A target lattice parameter b among crystals of space group P2/m

There are 14 crystals of space group P2/m to choose from. We want a lattice parameter b of 3.4048 Å, with a tolerance of 0.0500 Å. ABINIT computes one candidate at a time with PBEsol. For every candidate, the mean atomic mass is already known. It is listed below.

```
candidate    mean atomic mass (u)
TaNbO5                         51
AlGaCu2O4                      36
FeRuS4                         48
CaY2Te2Se2                     90
Sc3Ga2InN6                     39
TaMo5                         110
CaBrCl                         52
ScAlGa2N4                      33
NbVO5                          32
ScAlCu2O4                      33
ScAlIn2N4                      45
CaSc2Te2Se2                    78
CaYScTe2Se2                    84
ScInCu2O4                      44
```

We limit the rule to crystals of space group P2/m. For these, earlier results show that a higher mean atomic mass mostly means a larger lattice parameter b. The next candidate is chosen accordingly. First candidate: ScAlIn2N4, with a lattice parameter b of 3.1718 Å. The value is too low. We choose CaBrCl, whose mean atomic mass is higher, at 52 u. It returns 4.2199 Å. The last two results define a straight line. It reaches the target at a mean atomic mass of roughly 47 u. The nearest candidate left is FeRuS4, at 48 u, which gives 3.4524 Å. This crystal meets the target of 3.4048 Å. The search stops here.